Finding a target ionisation energy among films that contain yttrium

The question was which of 12 films that contain yttrium had an ionisation energy of 3.27 eV, within 0.10 eV. It was answered by PBEsol calculations in GPAW, one candidate after another.

Before the search, the band gap of each candidate was already known from earlier calculations:

\begin{tabular}{lrrr}
\hline
candidate & crystal structure & film & band gap (eV) \\
\hline
Y2Si2O7(110) & C2/m & 10.7 Å & 4.284 \\
YAlO3(100) & Pnma & 5.3 Å & 3.282 \\
CsYHgSe3(110) & Cmcm & 12.2 Å & 1.977 \\
NaLiY2Se4(010) & C2/m & 4.1 Å & 2.734 \\
Y3P3Se2O10(100) & – & 10 Å, Se at the surface & 1.848 \\
Y4InN5(010) & Immm & 9.7 Å & 0.746 \\
Y2TeO2(100) & I4/mmm & 7.8 Å & 0.886 \\
YSc2InN4(100) & I4/mmm & 7.0 Å & 0.972 \\
YVPb2O6(010) & Amm2 & 12.4 Å & 1.973 \\
Y2O3(0001) & R-3c & 7.5 Å & 2.869 \\
YAuSn(110) & half-Heusler & 4.7 Å & 0.382 \\
YN(001) & rock salt & 7.3 Å & 0.231 \\
\hline
\end{tabular}

Among films that contain yttrium, a larger band gap mostly went with a higher ionisation energy in earlier results, and the search made use of this.

The search began with NaLiY2Se4(010), whose ionisation energy came out as 5.54 eV. To bring the value down, a smaller band gap was needed. YAuSn(110), with a band gap of 0.382 eV, came next and gave 3.91 eV. The value exceeded the target, so the search moved to a smaller band gap, taking YN(001) (0.231 eV). It gave 3.21 eV. This crystal met the target of 3.27 eV and was therefore the one sought.